**Screening crystals of two elements for a chosen volume per atom**

Among 9 crystals of two elements, find one with a volume per atom of 7.5 Å³ (tolerance 0.8 Å³). Calculations: PBE+D3 in GPAW, one candidate per run. The mean atomic mass is already known for each candidate:

| candidate | mean atomic mass (u) |
|---|---|
| SiO2 (P3_221) | 20.03 |
| CsI (CsCl type) | 129.91 |
| VS2 (CdI2 type) | 38.35 |
| TiSe (CsCl type) | 63.42 |
| MoSi2 (I4/mmm) | 50.71 |
| PtSe2 (CdI2 type) | 117.67 |
| CdSe (wurtzite) | 95.69 |
| LiO (CsCl type) | 11.47 |
| CuO (NiAs type) | 39.77 |

Among crystals of two elements, those with a higher mean atomic mass have mostly had a larger volume per atom in earlier results. That guides which candidate to try.

First up: CsI, giving 50.7 Å³. Since the value is too high, the next candidate is LiO, whose mean atomic mass is lower (11.47 u). Result: 7.6 Å³. This hits the target: LiO at 7.6 Å³, after two runs in total.